## Choosing the pressure that gives Li2O (antifluorite) a target bulk modulus

At which pressure does Li2O (antifluorite) reach a bulk modulus of 104 GPa, within 2 GPa? This is answered with PBEsol calculations in VASP 6.6.1. Only the settings 0, 2.5, 5 and 10 GPa are available for calculation.

The first run, at 2.5 GPa, gives 94 GPa.

This is below the target. Since one run gives no direction, a second is made at 5 GPa. The result is 103 GPa.

The target is met within the tolerance. The search ends with this run.